Selecting one of the crystals that contain titanium by longitudinal speed of sound

Using the unnamed code with PBEsol, the longitudinal speed of sound is calculated for candidates from 14 crystals that contain titanium, one at a time, until one reaches 7.423 km/s within 0.100 km/s.

The search is guided by the mean atomic mass, which is already known for all candidates:

| candidate | structure | mean atomic mass (u) |
|---|---|---|
| Ti2SiN | P6_3/mmc | 34.5 |
| TiVIrMo | F-43m | 96.7 |
| HfTiWC3 | P3m1 | 74.4 |
| TiZn2GeO6 | R3 | 34.7 |
| ZrHfTiN3 | P3m1 | 59.9 |
| ZrHfTiGeO8 | P2 | 43.2 |
| Ti2NbMoN4 | Cmmm | 42.6 |
| HfTi3CN3 | Pm-3m | 47.0 |
| Ti7NbC4 | R3m | 39.7 |
| Ba2Ti3PbO9 | P-3m1 | 51.3 |
| ZrTi3Re8 | P3m1 | 143.7 |
| ZrTiGe | Cmcm | 70.6 |
| TiS | P4/nmm | 40.0 |
| Ti2SiGeO8 | I-4m2 | 27.0 |

Among crystals that contain titanium, a higher mean atomic mass has mostly gone with a lower longitudinal speed of sound in earlier results. This trend is used to choose which candidate to try. A first calculation, for HfTiWC3, returns 7.092 km/s. This is too low, so a crystal with a lower mean atomic mass comes next: ZrTiGe, whose mean atomic mass is 70.6 u. It gives 5.798 km/s. ZrTiGe does not follow the expected trend: its result is further from the target. The mean atomic mass alone is therefore not a reliable guide, and the search carries on. Since the result is below the target, Ti2SiGeO8 is chosen next for its lower mean atomic mass of 27.0 u. Its result is 8.836 km/s. A straight line through the two most recent results gives an estimated mean atomic mass of 47.3 u for the target. HfTi3CN3, whose mean atomic mass of 47.0 u is the nearest available, gives 8.476 km/s. This is too high, so a crystal with a higher mean atomic mass comes next: ZrHfTiN3, whose mean atomic mass is 59.9 u. It gives 7.421 km/s. This meets the target of 7.423 km/s to within tolerance, and the search among the crystals ends.